## Dependence of the band gap of ZnCdSeS (P3m1) on strain along [0001] under uniaxial stress

At which strain along [0001] under uniaxial stress does ZnCdSeS (P3m1) attain a band gap of 1.25 eV, to within 0.01 eV? This was determined from r2SCAN calculations performed with GPAW. Calculations are available only at the following settings: -2.4, -1.6, -0.8 and 0 %.

The search started at 0 % with a result of 1.14 eV. The first run used the extreme setting and returned a value that was too low. This left settings on a single side of it, of which -0.8 % was tried next. The result was 1.18 eV. The straight line through the last two points meets the target at roughly -2.20 %. We therefore ran -2.4 %, the nearest available setting, and obtained 1.25 eV. With the target of 1.25 eV reproduced within the tolerance, the search is complete.